The question here is which of 12 crystals that contain lanthanum has a mean nearest-neighbour distance of 2.332 Å, within 0.030 Å. We calculate the mean nearest-neighbour distance for one candidate at a time, using PBEsol in VASP 6.6.1.

We start from the known mean atomic mass of each candidate, listed here.

| candidate | mean atomic mass (u) |
|---|---|
| La3LuO6 (P3m1) | 68.77 |
| LaScO3 (C2/c) | 46.37 |
| La2ZnAu4Ge (R-3m) | 150.46 |
| SrLaGaO4 (I4mm) | 51.46 |
| LaTiNO2 (Imma) | 46.56 |
| LaAl4Bi3O12 (Im-3m) | 53.29 |
| LaCoO3 (cubic perovskite) | 49.17 |
| LaNi2Si3 (P6/mmm) | 56.76 |
| La2AlGaO6 (P4/mbm) | 47.05 |
| Ca2LaRuO6 (R-3) | 41.61 |
| La3Y3Ta2O14 (Pm) | 57.70 |
| La4Se3 (R-3m) | 113.22 |

To choose among the candidates, we relied on a trend seen in earlier results for crystals that contain lanthanum: a higher mean atomic mass mostly comes with a larger mean nearest-neighbour distance.

We start with Ca2LaRuO6, which gives 2.074 Å. The result is below the target. We therefore pick La3LuO6, whose mean atomic mass is higher at 68.77 u, and obtain 2.338 Å. This crystal therefore meets the requirement, which completes the search after two runs.